**Matching a target density of states near the Fermi level within a set of crystals that contain titanium**

Which of 14 crystals that contain titanium has a density of states near the Fermi level of 0.75 states/eV per atom, to within 0.05 states/eV per atom? To answer this, the density of states near the Fermi level is calculated candidate by candidate with PBEsol, using SIESTA.

Values of the volume per atom from earlier calculations are available for all candidates and are listed below.

```
candidate  structure  volume per atom (Å³)
TiVO4          I-4m2                10.928
Hf2TiC3       I4/mmm                11.595
TiNb            Cmmm                17.039
Ti4Al3        P6/mmm                15.941
TiRh       CsCl type                14.586
Hf2Ti3N5      I4/mmm                10.331
TiAl2           Cmmm                15.619
TiNb3N4        Pm-3m                10.346
Ti2NClF2        Pmmm                13.296
TiW        CsCl type                15.584
Ti3Zn2W       P4/mmm                15.277
MgTiPt2       P4/mmm                15.235
Ti2ZnSi         Pmmm                14.402
Ti2GaC      P6_3/mmc                13.433
```

Since earlier results for crystals that contain titanium show a higher density of states near the Fermi level mostly accompanying a larger volume per atom, this relation serves as a guide in the search.

The first candidate is TiRh, for which the density of states near the Fermi level comes out as 1.39 states/eV per atom.

The result is above the target, so we continue with Hf2TiC3, a candidate with a smaller volume per atom (11.595 Å³), and obtain 0.14 states/eV per atom.

The straight line through the last two results hits the target near 13.055 Å³ in volume per atom. Of the crystals left, Ti2NClF2 is nearest, with 13.296 Å³. It comes out at 0.42 states/eV per atom.

The result is below the target, so we continue with Ti2ZnSi, a candidate with a larger volume per atom (14.402 Å³), and obtain 0.76 states/eV per atom.

With this value inside the tolerance, the crystal sought has been found, and the search ends after four runs.